Finding the strain along [0001] under uniaxial stress at which CaH12Br2O6 (P321) reaches a given transverse strain

We searched for the strain along [0001] under uniaxial stress that brings the transverse strain of CaH12Br2O6 (P321) to -0.07 % within 0.02 %, using vdW-DF-cx in SIESTA. Runs are available only at -1, -0.5, +0.5 and +1 %.

Starting at -1 %, we obtain 0.19 %. +0.5 % is run next, because the value is too high and a crystal that is stretched in one direction usually shrinks across it. It gives -0.08 %. The target, -0.07 %, is met within tolerance, and the search ends. Between the runs, an interpolation puts exactly -0.07 % near +0.444 %.